# Matching a chosen band gap within crystals that contain sodium

We are looking for a crystal with a band gap of 3.6 eV, give or take 0.1 eV, among 10 crystals that contain sodium. Each candidate is calculated in turn with HSE06@PBE, using GPAW. Before these calculations, all structures were relaxed with r2SCAN. The mean atomic mass of every candidate is already known and is listed below.

```
candidate          structure  mean atomic mass (u)
NaBiO3                   R3c                 55.99
NaLi3H4                 Pmmm                  5.98
Na2Te           antifluorite                 57.86
NaTeHO4               P2_1/c                 30.80
NaNbO3      cubic perovskite                 32.78
NaSbN2                  R-3m                 43.19
NaLiTa2Se6              Amm2                 86.57
CsNaSe          half-Heusler                 78.29
NaTlCl3                Fm-3m                 66.74
Na2SnCl6               Fm-3m                 41.93
```

Previous results suggest that, for crystals that contain sodium, the band gap is mostly smaller where the mean atomic mass is higher. Candidates are picked with this in mind.

We begin with CsNaSe. Its band gap is calculated as 2.3 eV. The value falls short, so we pick NaBiO3, with a lower mean atomic mass of 55.99 u. Result: 1.4 eV. The rule of thumb fails for NaBiO3, whose result is further off than before. So more than mean atomic mass is at work here. Carrying on. As the result is below the target, the next candidate should have a lower mean atomic mass. NaLi3H4, at 5.98 u, comes out at 4.4 eV. Above target, hence a candidate with a higher mean atomic mass: NaTeHO4, with 30.80 u, giving 4.3 eV. Too high. Moving to a higher mean atomic mass, we try Na2SnCl6 (41.93 u), which gives 3.7 eV. That is the one. Five runs in all.